### Minimum direct gap among crystals that contain oxygen

The search looks among 12 crystals that contain oxygen for one with a minimum direct gap of 2.656 eV ± 0.200 eV. Candidates are calculated one by one with PBE+D3(BJ) in Quantum ESPRESSO.

Earlier calculations already provide the mean nearest-neighbour distance for each candidate. These values are:

| candidate | structure | mean nearest-neighbour distance (Å) |
|---|---|---|
| MgI2O6 | P3 | 1.8718 |
| RbNaI2O8 | R3m | 1.9188 |
| Ba2SeO | P3m1 | 2.7069 |
| GeO2 | I4/m | 1.8962 |
| H2O | Cmc2_1 | 1.0167 |
| In2Cd2O5 | P-3m1 | 2.2420 |
| LiLaO2 | P4/mmm | 2.1297 |
| CaH2O2 | P-3m1 | 1.2578 |
| AlBiO3 | R3m | 1.9512 |
| MgZnO2 | R-3m | 2.1149 |
| LaLuO3 | P3m1 | 2.2535 |
| SiO2 | I-4m2 | 1.6232 |

For crystals that contain oxygen, earlier results indicate that the minimum direct gap is mostly smaller where the mean nearest-neighbour distance is larger. The choice of candidates follows this trend.

1. The search begins with RbNaI2O8, which gives 2.435 eV.
2. Too low. Next is MgI2O6, whose mean nearest-neighbour distance is smaller at 1.8718 Å. Result: 3.465 eV.
3. The result exceeds the target. Moving to a larger mean nearest-neighbour distance, we take GeO2 (1.8962 Å), which gives 2.756 eV.

This is the crystal the search was looking for.